For ZnTe (P6_422), we search for the biaxial strain in the (11-20) plane that gives a minimum direct gap of 0.879 eV, within 0.002 eV, using HLE17 as implemented in VASP 6.6.1. A relaxation with HSE06 provides the crystal structures used here. We compute this quantity only at -3.6, -2.4, -1.2 and 0 %.

Starting at 0 %, we obtain a value of 0.882 eV.
Because the first run sits at an extreme setting and its value exceeds the target, every remaining candidate lies on one side. The next run uses -2.4 % and yields 0.845 eV.
The runs at -2.4 % and 0 % enclose the target. A run at -1.2 %, in between, gives 0.873 eV.
No setting meets the tolerance. The target of 0.879 eV lies between the results for the neighbouring settings -1.2 % and 0 %, but neither falls close enough. The closest is 0 %, with 0.882 eV, and a straight line between the two results reaches the target at about -0.4 %.